The question is which pressure brings the lattice parameter b of Na6CdSn2 (C2/m) to 5.225 Å, with a tolerance of 0.020 Å. It is answered with PBEsol calculations in VASP. Results can be obtained for 0, 2, 4 and 6 GPa, and for no setting in between or beyond.

Starting at 0 GPa, the result is 5.437 Å. So far the result is too high. It is known that pressure usually shortens the lattice parameters. This points to 4 GPa as the next setting, and it gives 5.218 Å. This is within the tolerance, and the search ends here.